**Screening crystals that contain vanadium by minimum direct gap**

Among 11 crystals that contain vanadium, the one with a minimum direct gap of 1.76 eV, within 0.09 eV, is sought. The minimum direct gap is calculated for one candidate at a time, with PBE+D3(BJ) in VASP.

Values of volume per atom from earlier calculations are available for all candidates. They are shown here.

```
candidate  structure  volume per atom (Å³)
VGaHg4O8        F222                15.142
VSbBr8            P2                30.567
VReTeS3       Pmn2_1                18.251
VInP2Br2          Pm                21.079
VInN2Cl2          Cm                18.756
TaVMo2O11        R3m                14.863
V2MoSiO10        P-4                12.529
VOF3          P2_1/c                13.921
VAsO5         Pmn2_1                13.140
V2O5             P-1                13.145
ZrV2H2O6       P-3m1                14.623
```

The choice is guided by earlier results for crystals that contain vanadium. In these, a larger volume per atom mostly went with a smaller minimum direct gap.

The first candidate is VInN2Cl2. Its minimum direct gap comes out as 1.43 eV.

This is too low. So a crystal with a smaller volume per atom is taken next: VReTeS3, with 18.251 Å³. It gives 0.74 eV.

The rule of thumb fails for VReTeS3. Its result lies further from the target. The volume per atom alone is not enough. The search proceeds. Since the value is too low, we choose VAsO5, whose volume per atom is smaller, at 13.140 Å³. Its result is 1.77 eV.

This crystal is accordingly the one looked for, and no further crystals are examined.